The aim is to identify, among 11 crystals that contain aluminium, one whose maximum zone-centre phonon frequency without LO shift equals 783 cm⁻¹ within 20 cm⁻¹. Each candidate is calculated separately in SevenNet using SevenNet-l3i5.

The volume per atom of each candidate is known from earlier calculations and is listed below.

| candidate | structure | volume per atom (Å³) |
|---|---|---|
| AlGa5SbN5 | Cm | 14.79 |
| AlCo3C | Pm-3m | 10.33 |
| Al2GaSb2As | Cm | 28.00 |
| AlInO3 | R-3c | 10.26 |
| LiAlFe4Se8 | F-43m | 19.35 |
| LuAl2InO6 | P4/mmm | 10.05 |
| Al5Co | I4/mcm | 15.56 |
| Ti3Nb3Al2C4 | P3m1 | 13.23 |
| Al3NiPt | P3m1 | 15.03 |
| Sc2AlRuO6 | P4/mmm | 10.62 |
| Zr3Al3Ag2Pd | P-62m | 18.59 |

In earlier results for crystals that contain aluminium, those with a larger volume per atom have, for the most part, a lower maximum zone-centre phonon frequency without LO shift. The selection of candidates takes this into account. For the first candidate, Al2GaSb2As, the calculation yields 325 cm⁻¹. With the value too low, Al5Co is chosen next for its smaller volume per atom of 15.56 Å³. The calculation returns 408 cm⁻¹. Too low. The search turns to LuAl2InO6, whose volume per atom of 10.05 Å³ is smaller, and finds 843 cm⁻¹. Linear estimation from the two latest results points to a volume per atom near 10.81 Å³. The remaining candidate closest to this is Sc2AlRuO6 (10.62 Å³), for which the result is 956 cm⁻¹. The result for Sc2AlRuO6 runs against the expected trend, moving away from the target. The volume per atom therefore offers only partial guidance, and the search continues. With the value too high, AlGa5SbN5 is chosen next for its larger volume per atom of 14.79 Å³. The calculation returns 779 cm⁻¹. With this result inside the tolerance, the crystal sought has been found after five runs.